### The strain along [001] under uniaxial stress that gives Zn7HgTe7Se (Pm) a chosen transverse strain

Task: find the strain along [001] under uniaxial stress at which the transverse strain of Zn7HgTe7Se (Pm) reaches 0.216 %, within 0.050 %. Calculations with r2SCAN in VASP answer this. The available settings are -2, -1, +1 and +2 %, and nothing in between can be run.

Run one: +2 %, giving -0.456 %. Current value: too low. It is known that a crystal that is stretched in one direction usually shrinks across it. Accordingly, +1 % comes next and gives -0.230 %. Drawing a straight line through the last two results puts the target at about -1.0 %. The run at -1 %, the nearest setting, gives 0.231 %. Close enough to 0.216 %. The search stops after three runs.